## Strain along [100] under uniaxial stress needed for a target density in WP2 (Cmc2_1)

The question is which strain along [100] under uniaxial stress brings the density of WP2 (Cmc2_1) to 9.42 g/cm³, within 0.01 g/cm³. It is answered with LDA in GPAW. Values are available at -2.4, -1.2, 0, +1.2 and +2.4 %. Other settings have no entries.

We start at -2.4 %. This gives 9.65 g/cm³. The last value was too high. It is known that stretching a crystal usually lowers its density. The next run therefore uses -1.2 %, and the result is 9.59 g/cm³. The last two runs give a linear estimate of about +2.2 %. The next run is at +2.4 %, the nearest available setting. It gives 9.41 g/cm³. This matches the target of 9.42 g/cm³ within the tolerance. The search stops after three runs.